Question: which of these 12 crystals that contain lead reaches a mean nearest-neighbour distance of 2.4061 Å, within 0.0400 Å? I answer it by calculating candidates one by one with PBEsol in VASP 6.6.1. Below is the mean atomic mass of every candidate, known before the search.

<table>
<tr><th>candidate</th><th>structure</th><th>mean atomic mass (u)</th></tr>
<tr><td>Ba2PbAs2O8</td><td>P1</td><td>58</td></tr>
<tr><td>Ge3Pb</td><td>Cmcm</td><td>106</td></tr>
<tr><td>Hg2Pb2TeSe3</td><td>Pm</td><td>148</td></tr>
<tr><td>CdSn2PbTe3Se</td><td>Pmmm</td><td>127</td></tr>
<tr><td>La2Zn6Si3Pb</td><td>P-6m2</td><td>80</td></tr>
<tr><td>Zr3SnPb2O9</td><td>P4/mmm</td><td>63</td></tr>
<tr><td>Cu2PbO3</td><td>Cmmm</td><td>64</td></tr>
<tr><td>Ba4HfSnPb2O12</td><td>I4/mmm</td><td>73</td></tr>
<tr><td>CaFePb2O4</td><td>Pmmm</td><td>72</td></tr>
<tr><td>Mn5PbS6</td><td>P3m1</td><td>56</td></tr>
<tr><td>CuPbBi2</td><td>P4/mmm</td><td>172</td></tr>
<tr><td>Pb3TeSeS</td><td>P3m1</td><td>143</td></tr>
</table>

I choose using a trend from earlier results for crystals that contain lead: where the mean atomic mass is higher, the mean nearest-neighbour distance is mostly larger as well.

First I calculate Hg2Pb2TeSe3: 2.7244 Å. The result is above the target. Next I try Ge3Pb, whose mean atomic mass is lower (106 u), and obtain 2.5289 Å. A linear estimate from the last two results gives a mean atomic mass of about 80 u. The closest remaining candidate is La2Zn6Si3Pb (80 u), which yields 2.6796 Å. Contrary to the rule of thumb, La2Zn6Si3Pb brings me further from the target. I note that the mean atomic mass is not all that counts and carry on. To bring the value down I need a lower mean atomic mass, so I calculate Mn5PbS6 (56 u) and find 2.3857 Å. This crystal is the answer, and I need no further candidates.